Screening of crystals of space group P6_3mc that contain carbon by lattice parameter c

This entry records a search among 12 crystals of space group P6_3mc that contain carbon for one with a lattice parameter c of 11.16 Å, to within 0.20 Å. Candidates are calculated one after another using r2SCAN+rVV10 in VASP. The candidates and their known values of the mean atomic mass are listed below.

```
candidate,mean atomic mass (u)
NbGaC2,46.66
CrRuCN,44.77
VBC2,21.44
SnC,65.36
VGaC2,36.17
TaGaC2,68.67
SiC,20.05
GeC,42.32
VBiC2,70.99
TaBC2,53.95
HfSiC2,57.65
TaBiC2,103.49
```

The choice is guided by a trend seen in earlier results for crystals of space group P6_3mc that contain carbon: where the mean atomic mass is higher, the lattice parameter c is mostly larger as well.

For CrRuCN, the first candidate, the calculation gave 10.79 Å. The result falls short of the target. The next candidate is therefore NbGaC2, whose mean atomic mass is higher at 46.66 u. Its result was 10.42 Å. For NbGaC2, the result moved in the wrong direction. This shows that the mean atomic mass is not all that matters. The search continues with the remaining candidates. As the value is too low, the search moved to a higher mean atomic mass, choosing HfSiC2 (57.65 u). The calculation gave 11.10 Å. The result matches the target of 11.16 Å, so this is the crystal that was looked for. The search took three runs.